Tuning the effective hole mass of Ti3GeO8 (Cmmm) by biaxial strain in the (010) plane

Using VASP 6.6.1 with PBE, we search for the biaxial strain in the (010) plane giving Ti3GeO8 (Cmmm) an effective hole mass of 2.192 mₑ, within 0.020 mₑ. Only the settings -2.4, -1.2, 0, +1.2 and +2.4 % are available for runs.

The first run, at 0 %, gives 2.107 mₑ. Since the result falls short and a single run cannot show the direction, we probe +2.4 %. The result is 2.081 mₑ.

Turning back to the other side, a run at −2.4 % returns 2.234 mₑ. From a straight line through the two latest results, the target should lie near −1.1 %. The closest setting, −1.2 %, gives 2.156 mₑ. Neither −2.4 % nor −1.2 %, which are neighbours among the available settings, gives a result within the tolerance, although 2.192 mₑ lies between the two. Of these, −1.2 % is closer, with 2.156 mₑ. A linear estimate places the target near −1.8 %.